Among 10 crystals that contain cadmium, I looked for one with a minimum direct gap of 2.56 eV, within 0.07 eV, calculating the minimum direct gap with LDA in PySCF for one candidate at a time. The crystal structures had been relaxed beforehand with r2SCAN. Each candidate's mean atomic mass, known in advance, is given below:

| candidate | structure | mean atomic mass (u) |
|---|---|---|
| Cd4Se3S | P-43m | 89.8 |
| Li2CdGeS4 | Pmn2_1 | 40.9 |
| CdTe | wurtzite | 120.0 |
| AlCdS2Cl | P2/m | 47.8 |
| CdPbTe2 | P3m1 | 143.7 |
| Ca2CdO3 | P-3m1 | 40.1 |
| CdPbS2 | P3m1 | 95.9 |
| Cd3SeS2 | Cmc2_1 | 80.1 |
| AlCdNO | Pmc2_1 | 42.3 |
| CdSe | zinc blende | 95.7 |

Among crystals that contain cadmium, a higher mean atomic mass has mostly gone together with a smaller minimum direct gap in earlier results, and this guided the search.

1. Starting with CdTe, I obtained a minimum direct gap of 0.53 eV.
2. This value is too low. A lower mean atomic mass was called for, so I chose Ca2CdO3, at 40.1 u, which gave 2.61 eV.

That result identifies the crystal I was looking for, and no further candidates were examined.